This memo sets out a search among 11 arsenic-doped crystals for a maximum gap near the Fermi level of 0.60 eV within 0.07 eV, calculating one candidate at a time with LDA in VASP 6.6.1. Earlier calculations give the following values of change in volume per atom for the candidates.

```
candidate,crystal structure,defect,change in volume (%)
Zn8SeS7,P3m1,"As-doped, cell of 48 atoms",0.481
ZnCdSe2,P3m1,"As-doped, cell of 36 atoms",-0.340
AlGa4P5,R3m,"As-doped, cell of 30 atoms",0.778
CsPt2Se3,R-3m,"As-doped, cell of 24 atoms",0.402
WSe2,P6_3/mmc,"As-doped, −0.5% biaxial strain in the (0001) plane, cell of 24 atoms",-1.562
MgS,rock salt,"As-doped, cell of 32 atoms",1.287
Mg3P2,Ia-3,"As-doped, cell of 40 atoms",0.549
Al2Ga2SbP3,R3m,"As-doped, cell of 32 atoms",-1.587
Zn4CdSe2S3,R3m,"As-doped, cell of 30 atoms",-0.280
AlN,wurtzite,"As-doped, cell of 36 atoms",4.772
CeOs4P12,Im-3,"As-doped, cell of 34 atoms",0.727
```

In arsenic-doped crystals, earlier calculations show the maximum gap near the Fermi level tending to be larger when the change in volume per atom is larger. Candidates are chosen with this in mind.

The first candidate is As-doped Mg3P2, with a maximum gap near the Fermi level of 1.46 eV. The value exceeds the target. We therefore moved to As-doped WSe2, whose change in volume per atom is smaller at -1.562 %, and obtained 0.59 eV. This crystal meets the requirement, and no further candidates need checking.